# Screening crystals that contain gallium for a target Debye temperature

The question was which of these 15 crystals that contain gallium has a Debye temperature of 246.86 K, give or take 10.00 K. I ran the candidates one by one with HSE06 in the unnamed code.

The table lists the mean atomic mass of each candidate. These values were known beforehand.

```
candidate          mean atomic mass (u)
CaMgGaAgSe4 (I-4)                    70
GdGaO3 (R3c)                         55
ZnGaCuS3 (Cm)                        49
BaMgGa3 (I-4m2)                      74
TaNbGa2O8 (P2)                       45
GdGa3O6 (R3)                         46
ZnAlGaSiAs4 (I-4)                    61
Ga4Cu2P2Se3S (C2)                    61
ZnGa2CdCu2S6 (P1)                    53
Gd3GaO6 (R3)                         64
GaPd (CsCl type)                     88
AlGaSe5 (I-4)                        70
GaPd5P (P4/mmm)                      90
LaAlGa (P-6m2)                       79
Ga2CuPS2 (I-4m2)                     50
```

Among crystals that contain gallium, a higher mean atomic mass mostly goes with a lower Debye temperature. That guides the choice here.

I started with ZnGaCuS3, which gave 358.52 K. The result was above the target. So I went to a higher mean atomic mass and chose Gd3GaO6 (64 u). That gave 382.85 K. With Gd3GaO6 the result moved the wrong way. So mean atomic mass isn't the only factor. I continued from there. As the result exceeds the target, the search moves to a higher mean atomic mass. The next candidate, GaPd (88 u), yields 241.12 K. This one fits, so I stopped here.